For NiSi2 (fluorite), at which share of Ni replaced by Pt does the mean nearest-neighbour distance come to 2.3911 Å within 0.0050 Å? This is settled by PET-OMAD-S calculations in UPET. For reference, the available settings are 0, 25, 50, 75 and 100 %, and no others.

Starting at 25 %, the result is 2.3616 Å. The value is below the target. With only one point the direction is unknown, so we try 75 %, which gives 2.3936 Å. That is within the tolerance of the target, so the search stops here after two runs.